This brief searches 10 crystals that contain gallium for one whose volume per atom is 9.6 Å³, to within 0.4 Å³. Each candidate is calculated in turn with PET-OMAD-S, using UPET. Already available for all candidates is the mean atomic mass, shown in the table.

\begin{tabular}{lr}
\hline
candidate & mean atomic mass (u) \\
\hline
AlGaIn2Se6 (R3) & 80.02 \\
Ga3AlAs4 (Pm-3m) & 66.98 \\
GaIn2AsN2 (P3m1) & 67.05 \\
Al5GaSb6 (P3m1) & 77.93 \\
Y2GaInO6 (R3) & 45.83 \\
GaIn2P3 (Cm) & 65.38 \\
Al6GaBAs8 (P-42m) & 52.61 \\
ScAl2GaN4 (P2/m) & 28.08 \\
Ga2S3 (R-3c) & 47.13 \\
GaAlP2 (I-42d) & 39.66 \\
\hline
\end{tabular}

Earlier results indicate that, for crystals that contain gallium, the volume per atom is mostly larger where the mean atomic mass is higher. The choice of candidates follows this pattern.

The first candidate is Ga2S3, and its volume per atom comes out as 18.0 Å³.

Too high. A lower mean atomic mass should help, so ScAl2GaN4 (28.08 u) comes next and yields 9.3 Å³.

This crystal meets the target within the tolerance, which ends the search after two runs.